Selecting from crystals that contain titanium by formation energy

The target is a formation energy of −3.386 eV/atom within 0.100 eV/atom. Candidates are 14 crystals that contain titanium, calculated successively with LDA in GPAW 26.7.0. Each candidate's mean nearest-neighbour distance, taken from earlier calculations, is listed in the table.

| candidate | structure | mean nearest-neighbour distance (Å) |
|---|---|---|
| TiO2 | Pbcn | 1.858 |
| TiBeSi | P6_3/mmc | 2.274 |
| Ti3VSi2Ge2 | Pmmm | 2.545 |
| TiTaAl4 | Amm2 | 2.684 |
| Ti3C2 | P-3m1 | 2.071 |
| ZrTiN2 | R-3m | 2.154 |
| Ti3InC | Pm-3m | 2.252 |
| TiWSi4 | F222 | 2.488 |
| NaTiAsCl | R3m | 2.603 |
| Ba2TiTaO6 | P4/mmm | 2.146 |
| TiCoSi4 | Amm2 | 2.410 |
| Zr2TiC3 | P-3m1 | 2.245 |
| TiCoSb | half-Heusler | 2.494 |
| ZrTiSi4 | Amm2 | 2.511 |

For crystals that contain titanium, earlier results link a larger mean nearest-neighbour distance mostly to a higher formation energy. This guides the selection. The calculation begins with Zr2TiC3 and yields −0.896 eV/atom. The value is too high. TiO2, with a smaller mean nearest-neighbour distance (1.858 Å), gives −3.394 eV/atom. This is the crystal sought, found after two runs.